This section traces a search for the biaxial strain in the (10-10) plane at which the minimum direct gap of Zn4CdS5 (R3m) equals 1.59 eV, within 0.02 eV, based on PBE calculations performed in SIESTA 5.4.2. It should be kept in mind that the calculations were restricted to -2.4, -1.2, 0, +1.2 and +2.4 %.

At 0 %, the initial run returns 1.72 eV. As the result is too high and the direction of change is not yet known, a second calculation at -1.2 % follows, giving 1.75 eV. The direction of that step was wrong. Trying +1.2 % on the other side instead, the result is 1.59 eV. That result is close enough to the target, so no further runs are needed. In total the search took three runs.

For reference, all of these runs are collected in the following table in the order they were made.

| strain (%) | minimum direct gap (eV) |
|---|---|
| 0 | 1.72 |
| -1.2 | 1.75 |
| 1.2 | 1.59 |